Crystals that contain zinc screened by minimum direct gap

Goal: a minimum direct gap of 2.353 eV, with a tolerance of 0.100 eV. Candidates: 13 crystals that contain zinc. Method: G0W0@PBE in ABINIT, one crystal per run. Geometries were taken from PBEsol relaxations done before these calculations.

The mean atomic mass is already known for every candidate:

| candidate | structure | mean atomic mass (u) |
|---|---|---|
| ZnS | zinc blende | 49 |
| ZnTe | P6_422 | 96 |
| MgZnO2 | P3m1 | 30 |
| Zn2CdSe2S | P3m1 | 72 |
| ZnTe | wurtzite | 96 |
| KZnF3 | cubic perovskite | 32 |
| Zn3Te2S | P3m1 | 81 |
| LiZnN | half-Heusler | 29 |
| LaZnAgAs2 | P3m1 | 92 |
| CaZn2O3 | P3m1 | 36 |
| Zn2TeSe | P3m1 | 84 |
| MgZn2O3 | P-3m1 | 34 |
| Zn3SeS2 | P3m1 | 57 |

The choice rests on earlier results for crystals that contain zinc. There, the minimum direct gap is mostly smaller where the mean atomic mass is higher.

ZnS comes first, with a minimum direct gap of 3.333 eV. Above target, so Zn3SeS2 is chosen for its higher mean atomic mass of 57 u. It yields 2.412 eV. Done in two runs: this crystal is the one that was looked for.